Calculations with PBE in VASP 6.6.1 are used to track down the biaxial strain in the (100) plane at which the mean nearest-neighbour distance of NiPtSi2 (Pmn2_1) comes to 2.3684 Å, allowing a margin of 0.0008 Å. Runs are available at -1.6, -0.8, 0, +0.8 and +1.6 % and at no other settings.

Starting at 0 %, the calculation returns 2.3669 Å. So far the result is too low. Physics offers a guide here: stretching a crystal usually moves its atoms apart. Following that hint, the next run uses +0.8 % and yields 2.3708 Å. Settings 0 % and +0.8 % sit next to each other in the available range, and the target of 2.3684 Å falls between their results. Neither is close enough to count, however. The best that can be offered is 0 %, which gives 2.3669 Å, together with a linear estimate of about +0.31 % for where the target would be reached.